For AlGaInSb3 (Imm2), we look for the share of Sb replaced by As at which the volume per atom comes to 25.44 Å³, within 0.30 Å³. Each run is a calculation with MACE-MPA-0 in MACE 0.3.16. Calculations are available only at the following settings: 0, 33.3, 66.7, 83.3 and 100 %.

The first run, at 0 %, gives 31.78 Å³. Since the first run already sat at one end of the range of settings and its value was too high, the remaining candidates all lie on one side of it. Of these, 33.3 % comes next, and it gives 29.62 Å³. If we draw a straight line through the last two results, it meets the target near 98 %. We run at 100 %, the closest setting available, and obtain 25.47 Å³. This is within the tolerance of the target, so the search ends here.